We seek the pressure at which HfTi3Se8 (C2/m) attains a lattice parameter c of 6.4274 Å to within 0.0020 Å, determining it through PBEsol calculations in VASP. Calculations are available only at 0, 0.5, 1, 1.5 and 2 GPa, so the answer has to be drawn from these settings.

At 0 GPa, the initial calculation yields 6.4597 Å. The result so far was too high, and since pressure usually shortens the lattice parameters, the next run used 1 GPa, which gave 6.4407 Å. On a linear estimate the target lies at about 1.70 GPa, and at 1.5 GPa, the nearest setting available, one obtains 6.4313 Å. Continuing in the same direction, the next run at 2 GPa returns 6.4224 Å. No available setting satisfies the target of 6.4274 Å. The results for the adjacent settings 1.5 GPa and 2 GPa lie on either side of it without coming within the tolerance, and the nearer of them, 1.5 GPa, gives 6.4313 Å. Interpolating linearly between the two suggests that the target would be reached at about 1.72 GPa.